Among 13 crystals of space group Cm that contain nitrogen, the one with a minimum direct gap of 0.926 eV, within 0.060 eV, is sought. The minimum direct gap is calculated with revTPSS in VASP 6.6.1 for one candidate at a time. The crystal structures used here had been relaxed beforehand with PBEsol.

The mean atomic mass of each candidate is already known and is listed in the following table.

```
candidate   mean atomic mass (u)
Y2Sc3AlN6                  35.31
Al2AsN                     35.72
ScGa2In3N6                 51.08
YSc2InN4                   43.71
GaIn2B3N6                  34.65
Sc3AlIn2N6                 39.63
YSc2Al3N6                  28.65
Al3GaIn2N6                 38.70
YSc2GaN4                   38.07
Sc2AsN                     44.71
AlGa3In2N6                 45.82
Sc2Al3BN6                  22.14
Ga2AsN                     57.09
```

In earlier results for crystals of space group Cm that contain nitrogen, the minimum direct gap is mostly smaller when the mean atomic mass is higher. The selection of candidates is based on this. A first calculation is made for Sc2Al3BN6, yielding 2.087 eV. The last result exceeds the target. A candidate with a higher mean atomic mass is therefore calculated: Al3GaIn2N6 (38.70 u), which yields 1.614 eV. This result is above the target, so a crystal with a higher mean atomic mass is taken next: AlGa3In2N6, whose mean atomic mass is 45.82 u. It gives 0.937 eV. This crystal is therefore accepted as the one looked for, and the search is concluded.